The target is a volume per atom of 12.509 Å³ for Si3PbC4 (P3m1), within 0.007 Å³. I varied the strain along [11-20] under uniaxial stress and calculated each setting with MACE-MPA-0 in MACE 0.3.16. At the moment the only settings I can compute are -0.75, 0, +0.75 and +1.5 %.

At 0 %, the first result is 12.412 Å³. Right now the value is too low. Since stretching a crystal usually gives it more volume, I moved to +0.75 %. The value there is 12.462 Å³.

Drawing a straight line through the last two points puts the target near +1.46 %. The nearest setting I can use is +1.5 %. It gives 12.512 Å³. This one is within the tolerance. The search is finished.